Find, among 9 films with (001) faces that contain nickel, one with a maximum atomic spin moment of 0.721 μB within 0.040 μB. Each candidate is calculated in turn with PBE in VASP 6.6.1. The structures had been relaxed beforehand with a different method, PBEsol. Start from density of states near the Fermi level, known for each candidate from earlier calculations.

```
candidate       crystal structure                     film  DOS within 0.2 eV of the Fermi level (states/eV per atom)
NiPt3(001)                   C2/c                    8.9 Å                                                      1.621
CoNiRh2(001)                    –   8 Å, Ni at the surface                                                      1.471
Co2Ni2Cu(001)                   –  12 Å, Co at the surface                                                      1.126
Y4CrNi3(001)                    –  11 Å, Cr at the surface                                                      0.923
Co3Ni(001)                      –  14 Å, Ni at the surface                                                      1.212
Ni(001)                       fcc                    6.9 Å                                                      1.781
CoNi2CuRu(001)                  –  12 Å, Ru at the surface                                                      1.277
CoNi2CuIr(001)                  –  12 Å, Ir at the surface                                                      1.300
CoNi2CuPt(001)                  –  12 Å, Pt at the surface                                                      1.340
```

Earlier results for films with (001) faces that contain nickel show that a higher density of states near the Fermi level mostly goes with a smaller maximum atomic spin moment. This guides the choice. First, CoNi2CuPt(001). Its maximum atomic spin moment comes out as 1.664 μB. The result is above the target, so we move to a higher density of states near the Fermi level and take Ni(001), at 1.781 states/eV per atom. Result: 0.708 μB. This is the crystal sought, found after two runs.